We sought to identify which of 15 films with (10-10) faces has an ionisation energy of 5.910 eV, to within 0.200 eV, by calculating the ionisation energy of one candidate at a time with PBEsol in Quantum ESPRESSO.

The band gap of each candidate, as obtained in earlier calculations, appears in the table below.

| candidate | crystal structure | film | band gap (eV) |
|---|---|---|---|
| CsRbCl2(10-10) | P-3m1 | 8.0 Å | 4.57 |
| CuCl(10-10) | wurtzite | 12.9 Å | 1.12 |
| Al2GaInO6(10-10) | P-3m1 | 5.5 Å | 1.74 |
| Ga2InN3(10-10) | – | 8 Å, In at the surface | 0.29 |
| SiO2(10-10) | P3_121 | 5.7 Å | 3.46 |
| Sc4Al2Ga3N9(10-10) | – | 8 Å, Al at the surface | 0.65 |
| Sc2InN3(10-10) | P-3m1 | 11.2 Å | 0.32 |
| ScGa2InO6(10-10) | P-3m1 | 5.7 Å | 2.14 |
| Ge(10-10) | P6_3/mmc | 6.9 Å, H-capped | 0.87 |
| Sc2Al3GaN6(10-10) | – | 9 Å, Sc at the surface | 2.11 |
| ScAuO2(10-10) | P6_3/mmc | 11.2 Å | 1.86 |
| GaF3(10-10) | R-3c | 4.3 Å | 4.31 |
| GaIn3N4(10-10) | – | 12 Å, Ga at the surface | 0.34 |
| ZnO(10-10) | – | 8 Å, O at the surface | 1.01 |
| ScGaO3(10-10) | P6_3/mmc | 5.7 Å | 1.41 |

Earlier data for films with (10-10) faces suggest that the band gap and the ionisation energy vary together: where the band gap is larger, the ionisation energy is mostly higher as well. The choice of candidates followed this pattern.

For the first candidate, GaF3(10-10), the calculation gave 9.935 eV.

With the result above the target, the search moved to Ge(10-10), whose band gap is smaller at 0.87 eV, and obtained 4.442 eV.

A linear estimate based on the two latest results puts the target near a band gap of 1.79 eV. The nearest remaining candidate is Al2GaInO6(10-10), with 1.74 eV, which yielded 6.345 eV.

Joining the last two results by a straight line gives a band gap of approximately 1.54 eV for the target. The candidate nearest to this, ScGaO3(10-10) (1.41 eV), returned 5.792 eV.

As the value lies within the tolerance, this is the crystal sought, found after four runs.